Selecting from crystals that contain aluminium by their volumes per atom

This section searches 9 crystals that contain aluminium for a crystal with a volume per atom of 23.4 Å³, to within 0.4 Å³. Each candidate in turn is calculated in MACE with MACE-MPA-0. Already available for all candidates is the mean atomic mass, listed in the following table.

```
candidate      structure  mean atomic mass (u)
Ti2AlMo          Heusler                    55
GdAlHg          P6_3/mmc                   128
AlGa2Sb2As          F222                    81
Cr2AlB2             Cmmm                    31
Al8In2SbAs4P5         Cm                    51
Sc2Al3Pd3          P-4m2                    61
Al4CoCu             C2/m                    38
Al8P7N               R3m                    28
Al5Rh               R-3c                    40
```

Earlier results for crystals that contain aluminium show that those with a higher mean atomic mass mostly have a larger volume per atom. This trend guides the choice of candidates.

For Ti2AlMo, the first candidate, the calculation gives 15.5 Å³. Being too low, the value points to a higher mean atomic mass. Accordingly, GdAlHg (128 u) is calculated next, giving 23.1 Å³. That matches the target of 23.4 Å³ within the tolerance, so this is the crystal that was looked for.